This problem asks for the biaxial strain in the (001) plane that brings the mean nearest-neighbour distance of NbSnTe2Se2 (P2/m) to 2.679 Å, within 0.001 Å. Each run is a PBE+D3(BJ) calculation in VASP 6.6.1. Runs are possible at -4.5, -3, -1.5 and 0 %, and at no intermediate or other setting.

A first run is made at 0 %. It gives 2.686 Å.

With the value too high, the choice of the next setting follows from physics: stretching a crystal usually moves its atoms apart. The run at -1.5 % gives 2.683 Å.

Drawing a straight line through the last two points puts the target near -3.5 %. The next run is therefore made at -3 %, the nearest available setting, and gives 2.679 Å.

The result agrees with the target of 2.679 Å within the tolerance, so the search is complete after three runs.